Calculations with PBE in VASP 6.6.1 are used to search 11 crystals that contain indium for one with a volume per atom of 22.019 Å³, within 0.700 Å³. Only one candidate is calculated at a time.

The mean atomic mass of each candidate is already known and is listed below.

```
candidate,structure,mean atomic mass (u)
InFeCo2,Heusler,72.1
Cs2RbInF6,Fm-3m,58.0
GaInSe3,R3c,84.3
GaInAsP,P3m1,72.6
ScGaInAs3,P3m1,75.7
ZnIn4HgS8,F-43m,70.1
AlIn2TlSb4,P-4m2,118.5
Ga2In3BN6,Cm,48.2
InAuTeS,R3m,117.9
AlIn2As2P,P3m1,72.9
Lu8In3Co,P6_3mc,150.3
```

Earlier results for crystals that contain indium show that those with a higher mean atomic mass mostly have a larger volume per atom. This is used to guide the choice of the next candidate.

A first calculation is made for AlIn2TlSb4, giving 35.391 Å³. A value above the target calls for a crystal with a lower mean atomic mass. The choice falls on Cs2RbInF6 (58.0 u), which yields 22.373 Å³. This crystal meets the target within the tolerance, and no further candidates are examined after two runs.